Which of 14 crystals that contain aluminium reaches a minimum direct gap of 1.13 eV, within 0.10 eV? To answer this, I computed the minimum direct gap of one candidate at a time with r2SCAN in the unnamed code. Before these calculations, I had relaxed all structures with PBEsol. The candidates and their known mean atomic masses are shown in the table below.

```
candidate,mean atomic mass (u)
AlGa4N5 (R3m),37.6
Al2CuAgS4 (I-4),44.2
AlIn4Sb2P3 (Cm),82.3
AlGa3P2N2 (Cm),40.8
Al2GaInP4 (R3m),45.3
AlGaInAs3 (C222_1),72.7
AlGaIn2As2P2 (Fmm2),67.3
AlInO3 (P6_3/mmc),38.0
LuAl2GaO6 (Cm),39.5
Ga3AlAs4 (R3m),67.0
Sc3Al2InN6 (C2/m),32.3
LiAlO2 (R-3m),16.5
AlGaIn2As3P (Cm),72.8
Al5In3N8 (Cm),37.0
```

I chose candidates using a trend seen in earlier results for crystals that contain aluminium: those with a higher mean atomic mass mostly have a smaller minimum direct gap.

I began with AlInO3 and found a minimum direct gap of 3.31 eV.

With the result too high, I selected Ga3AlAs4, which has a higher mean atomic mass of 67.0 u. It yielded 1.19 eV.

This crystal is therefore the one I was looking for.